W3MoO12 (P4): strain along [001] under uniaxial stress required for a given mean nearest-neighbour distance

We look for the strain along [001] under uniaxial stress at which W3MoO12 (P4) has a mean nearest-neighbour distance of 1.889 Å, within 0.001 Å. The runs use SevenNet-l3i5 in SevenNet. Runs can be carried out at -3, -2, -1 and 0 % and at no other setting.

The first run, at -1 %, gives 1.871 Å. This is too low. One run does not show which way to go, so a second run is made at -2 %. It gives 1.878 Å. A straight line through the last two runs reaches the target at about -3.6 %. The nearest available setting is -3 %, which gives 1.889 Å. The result lies within the tolerance, and the search stops here, after three runs.